Let's find which of 12 crystals that contain tellurium reaches a mean nearest-neighbour distance of 2.42 Å, within 0.03 Å. The mean nearest-neighbour distance of each candidate comes from PBE in VASP, one at a time. Here's the mean atomic mass of each candidate, known before we start.

```
candidate   structure  mean atomic mass (u)
SnBi2Te4         Cmme                149.58
HgZnTe2         P-4m2                130.29
Pb4TeS3          C2/m                131.57
Co3Bi2Te2        C2/m                121.42
ZnCdTe2           R3m                108.25
CsLaTeSe         Pmm2                119.60
In4TeSe2S          Cm                 97.11
Sn4TeSe3        Pm-3m                104.92
TiTaTe2Se2         Pm                106.99
Rb2Pd3Te4        Fddd                111.18
Zn4TeS3         P-43m                 60.66
KTiTeO           Pmm2                 57.64
```

So for crystals that contain tellurium, the earlier results suggest a rule: when the mean atomic mass is higher, the mean nearest-neighbour distance is mostly larger too. We use that to pick candidates. So we try KTiTeO first, and the mean nearest-neighbour distance is 2.35 Å. The result is below the target, so we pick a crystal with a higher mean atomic mass, namely In4TeSe2S at 97.11 u, and get 2.79 Å. Fitting a straight line through the last two results gives a mean atomic mass near 63.92 u. We pick Zn4TeS3, at 60.66 u, the nearest one left, and get 2.42 Å. This is close enough to the target of 2.42 Å, so the search can stop with this crystal.